## Tuning the in-plane stress of ZnBeS2 (R3m) through the biaxial strain in the (0001) plane

The target for ZnBeS2 (R3m) is an in-plane stress of 1.29 GPa, within 0.30 GPa. The setting to find is the biaxial strain in the (0001) plane, and PBEsol calculations in VASP are used for it. Keep in mind that runs are restricted to -1.6, -0.8, +0.8 and +1.6 %.

The first run, at -0.8 %, gives -1.46 GPa. The value so far is too low. Since more stretching needs more tensile stress, the next setting to try is +0.8 %. It gives 1.38 GPa. This meets the target, and we stop. An interpolation between the runs suggests that 1.29 GPa is hit exactly at about +0.749 %.